We search 15 crystals of space group R-3m for a density of 2.7 g/cm³, within 0.5 g/cm³, calculating one candidate at a time with PBE in the unnamed code. We already know the mean atomic mass of every candidate, as the table shows.

| candidate | mean atomic mass (u) |
|---|---|
| H3C2 | 5.41 |
| ScAl3 | 31.48 |
| Sb3P2 | 85.45 |
| I | 126.90 |
| W2O | 127.89 |
| BiTe | 168.29 |
| Zr2Cl | 72.63 |
| Nb2SnTe3 | 114.55 |
| Hf3N4 | 84.50 |
| Re2B3 | 80.97 |
| Zr2C | 64.82 |
| CsLaGe | 114.82 |
| Pb | 207.20 |
| BeSi | 18.55 |
| TaN | 97.48 |

Earlier results on crystals of space group R-3m point to a trend: where the mean atomic mass is higher, the density is mostly higher. This trend guides the choice.

Our first choice, Pb, yields 10.1 g/cm³. Too high. A lower mean atomic mass should help, so we try I (126.90 u) and get 5.1 g/cm³. Linear estimate: a mean atomic mass of about 88.36 u. Among the remaining crystals, Sb3P2 (85.45 u) comes nearest, and its result is 6.0 g/cm³. Against the rule of thumb, Sb3P2 leaves us further from the target, which shows the limits of the mean atomic mass as a guide. Since the value lies above the target, we move to a lower mean atomic mass and take ScAl3, at 31.48 u. It yields 2.9 g/cm³. That value matches the target, 2.7 g/cm³, and the search ends after four runs.